Cs2AgBiBr6 (Fm-3m): finding the pressure that gives the wanted band gap

We want the band gap of Cs2AgBiBr6 (Fm-3m) to be 1.23 eV, give or take 0.08 eV. The setting we change is the pressure. Each run is an r2SCAN calculation in the unnamed code. Keep the available settings in mind. They are -2, -1, 0, 1.8, 4.2, 9, 18, 30, 45 and 60 GPa, and nothing in between.

The first try is at 0 GPa, and it gives 1.67 eV.

We are above the target, but one run gives no direction. The second run, at 4.2 GPa, gives 1.44 eV.

A straight line through the last two points meets the target at roughly 8.0 GPa. So we try 9 GPa next. The result is 1.25 eV.

Good, that is within the tolerance. No more runs are needed.